Can one of 14 films that contain aluminium reach an electron affinity of 4.2 eV? A match within 0.1 eV counts. We test candidates one after another with PBEsol, run in CP2K 2026.2. Before these calculations, the structures had been relaxed with PBE.

For each candidate, the band gap comes from earlier calculations. They are listed here.

```
candidate,crystal structure,film,band gap (eV)
AlGa4As5(100),I-4,18.2 Å,0.754
AlIn4Sb3N2(11-20),R3m,4.1 Å,1.041
ScAlO3(001),C2/m,12.8 Å,3.793
Al5In2N7(0001),–,"15 Å, In at the surface",0.426
Al3GaPN3(11-20),P3m1,8.2 Å,0.979
Al2O3(100),C2/m,5.8 Å,4.064
YAlO3(11-20),R-3c,5.3 Å,3.903
AlAgO2(11-20),R-3m,8.7 Å,1.306
ScAlGaN3(11-20),P3m1,9.2 Å,1.109
AlN(11-20),wurtzite,11.0 Å,2.899
KAlMo2O8(10-10),P-3m1,4.9 Å,0.448
Sc2Al5N7(0001),–,"15 Å, Sc at the surface",2.552
AlGa2Sb2As(100),Imm2,8.6 Å,0.422
Al5Ga2N7(0001),–,"15 Å, Ga at the surface",2.202
```

Earlier results give a useful hint, at least for films that contain aluminium. The band gaps and electron affinities mostly move in opposite directions. So a candidate with a larger band gap likely has a smaller electron affinity.

First up is ScAlGaN3(11-20), with an electron affinity of 3.4 eV. That falls short. Next is AlGa2Sb2As(100), whose band gap is smaller at 0.422 eV. The calculation yields 4.2 eV. This crystal is the one that was sought, and the search stops.